This entry tracks the search for the biaxial strain in the (001) plane that brings the mean nearest-neighbour distance of MnFeNi3Pt3 (P-4m2) to 2.6048 Å, within 0.0030 Å, using MACE-MPA-0 calculations in MACE. Keep in mind that results exist only at -3, -1.5, 0, +1.5 and +3 %.

Starting at +1.5 %, we get 2.6208 Å. So far the result is too high. We know that stretching a crystal usually moves its atoms apart, so the search moves to -1.5 %. That run gives 2.6035 Å.

That is within the tolerance, so the search stops here. An interpolation between the runs puts the exact value of 2.6048 Å at about -1.27 %.